Finding the strain along [001] under uniaxial stress that gives NiGe (Pnma) the wanted volume per atom

For NiGe (Pnma), we search for the strain along [001] under uniaxial stress that gives a volume per atom of 12.74 Å³, within 0.01 Å³. Each run uses HSEsol in the unnamed code. The workflow accepts only -2, -1, 0, +1 and +2 % as settings, so the answer has to come from this list.

Our first run uses -2 % and returns 12.70 Å³. With the value too low, we turn to -1 %, because stretching a crystal usually gives it more volume. This run gives 12.74 Å³. The result falls within the tolerance, and we stop after two runs.